**A minimum direct gap to order: picking from crystals of space group R3m**

Which of 12 crystals of space group R3m has a minimum direct gap of 0.78 eV, within 0.10 eV? To find out, the minimum direct gap is calculated with revPBE in FLEUR MaX-R8.1, one candidate at a time. All geometries had first been relaxed with PBE, a different method from the one used here. What is known in advance is the mean atomic mass of each candidate, given in the following table.

| candidate | mean atomic mass (u) |
|---|---|
| HfSiC2 | 58 |
| Y2ZnO4 | 44 |
| Al2AsP | 40 |
| GaAlN2 | 31 |
| GaBP2 | 36 |
| ZnCdTe2 | 108 |
| GaAlP2 | 40 |
| GaAlSb2 | 85 |
| GaBAs2 | 58 |
| AlB3N4 | 14 |
| SnSeS | 77 |
| SrTiO3 | 37 |

A pattern from earlier results for crystals of space group R3m helps here: those whose mean atomic mass is higher mostly have a minimum direct gap that is smaller. For GaAlSb2, the first candidate, the result is 0.22 eV. The result lies below the target. We move to a crystal with a lower mean atomic mass, SnSeS (77 u), and get 0.79 eV. This is the crystal the search was looking for, found after two runs.